The search looks among 10 crystals of space group P6_3mc for one with an elastic constant C11 of 90 GPa, within 8 GPa. Each candidate is calculated in turn with SevenNet-l3i5+D3(BJ) in SevenNet. Earlier calculations give the volume per atom of each candidate. The table below lists them.

| candidate | volume per atom (Å³) |
|---|---|
| ZnS | 19.509 |
| Ga2InP3 | 21.915 |
| TiSiC2 | 11.686 |
| HgCdSe2 | 29.229 |
| MgS | 22.319 |
| CdS | 25.263 |
| HgS | 26.058 |
| GaInS2 | 23.992 |
| HfSiC2 | 13.266 |
| SiC | 10.268 |

Earlier results for crystals of space group P6_3mc show that those with a larger volume per atom mostly have a lower elastic constant C11. This trend guided the choice of candidates.

First, TiSiC2 is tried. It gives an elastic constant C11 of 271 GPa.

The result is too high. The next crystal, Ga2InP3, has a larger volume per atom of 21.915 Å³. It yields 112 GPa.

A linear estimate from the last two results gives a volume per atom of about 23.330 Å³. The closest remaining crystal is GaInS2, at 23.992 Å³. Its result is 80 GPa.

From the last two results, a linear estimate gives a volume per atom of about 23.343 Å³. The next candidate is MgS, with 22.319 Å³. It gives 88 GPa.

This crystal is therefore the one sought.